A minimum direct gap of 3.7 eV, within 0.1 eV, is sought among 11 crystals of space group Pmm2. Candidates are calculated one after another with G0W0@PBE in VASP. Before the calculations, all structures were relaxed with PBEsol. The mean atomic mass of each candidate is already known. It is listed below.

```
candidate   mean atomic mass (u)
SrTi2PbO6                  48.65
ZrHf2TiO8                  52.01
HfTi2GeO8                  39.57
ZrTiPb2O6                  64.95
Al2Ga4AsP5                 46.89
ZnHgPI                    105.96
GaIn3P4                    67.26
BaTi2PbO6                  53.63
CaTi2PbO6                  43.90
SrHfTiPbO6                 61.72
ZrHfTi2O8                  41.12
```

Earlier results for crystals of space group Pmm2 suggest a rule. A higher mean atomic mass mostly comes with a smaller minimum direct gap. Candidates were chosen with this in mind. The first calculation, for GaIn3P4, gives 1.4 eV. This is too low. A crystal with a lower mean atomic mass is next. This is HfTi2GeO8, with a mean atomic mass of 39.57 u. It gives 4.2 eV. A straight line through the two latest results points to a mean atomic mass near 44.51 u. CaTi2PbO6 has a mean atomic mass of 43.90 u, the closest among those left. The result is 4.6 eV. The result for CaTi2PbO6 goes against the rule of thumb. It lies further from the target. Factors other than the mean atomic mass matter as well. The search goes on. Being too high, this calls for a candidate with a mean atomic mass that is higher. SrHfTiPbO6, at 61.72 u, gives 4.5 eV. This lies above the target. A higher mean atomic mass is needed. ZrTiPb2O6 has 64.95 u and gives 3.7 eV. This crystal is the one sought. The search needed five runs in total.